In this part we want to find the biaxial strain in the (0001) plane at which the volume per atom of TaNb3N4 (P-6m2) reaches 10.54 Å³, within 0.02 Å³. To answer this we ran calculations with PET-OMAD-S in UPET. The calculations could be done at -0.75, 0, +0.75 and +1.5 % only.

The run at 0 % comes out at 10.66 Å³.

Since stretching a crystal usually gives it more volume and our value was too high, it made sense to try −0.75 % next. That run gave 10.54 Å³. We stopped here, since this result is within the tolerance. In total the search took two runs.